# Which of the crystals that contain arsenic comes closest to a target transverse speed of sound

To find a crystal among 10 crystals that contain arsenic with a transverse speed of sound of 3.3 km/s (within 0.1 km/s), I calculated candidates one at a time using PET-OMAD-S+D3(BJ) in UPET 0.3.1. Here is the mean nearest-neighbour distance for each candidate, taken from earlier calculations:

```
candidate,mean nearest-neighbour distance (Å)
Al3GaIn2Sb2As4 (C2),2.51
GaInAs2 (Pmn2_1),2.47
ZnSiAsP (P-4),2.30
Sr2Ca2AsPBr2 (I4/mmm),2.95
Al6SbAsP4 (Cm),2.37
In2AsP (P3m1),2.55
Ga2In3AsP4 (Imm2),2.43
SrCaAsBr (P4/mmm),2.99
Al3SbAsP (Imm2),2.44
Al3GaSbAs2P (Pm),2.42
```

The choice is guided by a trend seen in earlier results for crystals that contain arsenic: a larger mean nearest-neighbour distance mostly goes with a lower transverse speed of sound.

A first run on Sr2Ca2AsPBr2 yields 2.6 km/s. To bring the value up, In2AsP is next, as its mean nearest-neighbour distance is smaller (2.55 Å). The result is 2.2 km/s. That moved away from the target for In2AsP, so the rule based on mean nearest-neighbour distance clearly has limits. With the last result too low, ZnSiAsP follows (mean nearest-neighbour distance 2.30 Å, which is smaller), and it gives 3.3 km/s. With that, the search is over, since this crystal meets the target within tolerance.